# Target density of CdSe (zinc blende): determination of the share of Se replaced by S

Calculations with PBE in Quantum ESPRESSO 7.5 determine the share of Se replaced by S at which the density of CdSe (zinc blende) comes to 5.01 g/cm³, within 0.04 g/cm³. Runs can be performed at 0, 25, 50, 75 and 100 % and at no other setting.

Starting at 75 % gives 4.80 g/cm³.

Too low, with no direction known from one run. A second run at 50 % gives 4.99 g/cm³. This meets the target within the tolerance, and no further runs are needed.